# Thickness of a film with (11-20) faces and the mean nearest-neighbour distance of Si2Ge3C (P3m1)

At which thickness of a film with (11-20) faces does Si2Ge3C (P3m1) reach a mean nearest-neighbour distance of 2.1495 Å, to within 0.0030 Å? This is settled by PET-OMAD-S calculations run in UPET. Runs can be done at 3.7, 5.6, 7.4 and 9.3 Å only.

At 7.4 Å, the first calculation returns 2.1678 Å. Above target so far. To find out which way to go, the next run is at 9.3 Å and gives 2.1716 Å. Since the value moved the wrong way, 3.7 Å, on the other side, is tried next and gives 2.1064 Å. Bracketed by 3.7 Å and 7.4 Å. Next is 5.6 Å, which sits between them, with 2.1499 Å. Close enough to 2.1495 Å. Done after four runs.